Question: at which biaxial strain in the (001) plane does the band gap of SrTiO3 (cubic perovskite) reach 3.30 eV, within 0.01 eV? Calculations with G0W0@LDA in ABINIT are used to answer it. All geometries come from an earlier relaxation with PBEsol. Only the following settings can be checked: 0, +1, +2 and +3 %.

At 0 %, the starting point, the result is 3.38 eV. The first run used the setting at one end of the range, and its value came out too high. Only settings on one side remain, so +2 % is next. It gives 3.23 eV. On a linear estimate the target lies at about +1.1 %. Running at the nearest available setting, +1 %, yields 3.30 eV. Result within tolerance: +1 %, giving 3.30 eV. Runs made: three runs.